This search looked for a crystal among 10 crystals of space group R-3m with a density of 15.8 g/cm³, within 0.4 g/cm³. The density was computed one candidate at a time, with PET-OMat-S in UPET 0.3.1.

The known mean atomic mass of the candidates is listed in the next table.

```
candidate   mean atomic mass (u)
GaSb                       95.74
Li3Al2                     14.96
Ti4FeCuIr2                 86.91
VSnN2                      49.42
CuIr                      127.88
HgSbSe2                   120.07
Nb3Co4Ag                   77.79
LiMoC2                     31.73
GaCo3SnS2                  61.34
Ta7Cu6                    126.76
```

The choice was guided by earlier results for crystals of space group R-3m, in which a higher mean atomic mass was mostly found together with a higher density.

The first calculation was for Ti4FeCuIr2, and the result was 9.9 g/cm³. Since the result was below the target, I moved to a higher mean atomic mass and took CuIr (127.88 u). This gave 15.8 g/cm³. This identified the crystal that had been sought, so no more candidates were checked.